# Which of the crystals of space group P3m1 that contain sulfur has the wanted band gap?

The aim is to find, among 10 crystals of space group P3m1 that contain sulfur, a crystal whose band gap is 0.68 eV within 0.08 eV. We calculate one candidate after another, using PBEsol+D3(BJ) in GPAW 26.7.0. The geometries were not relaxed in this step, but earlier with PBEsol. For every candidate we already know the mean atomic mass, given in the following table.

```
candidate    mean atomic mass (u)
MgZn2S3                      41.9
AuBiS2                      117.5
MgZnSeS                      50.2
Zn8Se3S5                     57.5
Cd6TeSeS4                    84.1
Cd2Hg4Te3S3                 125.5
Zn2CdTeS2                    72.5
Mg6Cd2Se3S5                  48.0
CdHg3Se2S2                  117.0
Mg2HgSeS2                    65.4
```

Within crystals of space group P3m1 that contain sulfur, earlier results show the mean atomic masses and band gaps mostly moving in opposite directions, with a higher mean atomic mass usually meaning a smaller band gap. This is what guides our choice. We start with MgZnSeS, which gives 1.92 eV. To bring the result down, we choose Cd6TeSeS4, whose mean atomic mass is higher at 84.1 u. The calculation gives 0.00 eV. The straight line through the last two results meets the target at a mean atomic mass of about 72.1 u, so Zn2CdTeS2, with 72.5 u, comes next. It gives 0.00 eV. Too low, so we move to a lower mean atomic mass and try Zn8Se3S5 (57.5 u). Its result is 1.38 eV. Drawing a straight line through the last two points, we expect the target at a mean atomic mass of roughly 65.1 u. Mg2HgSeS2, with 65.4 u, is nearest among those left. Its result is 0.69 eV. So this is the crystal in question, and no further candidates need to be checked.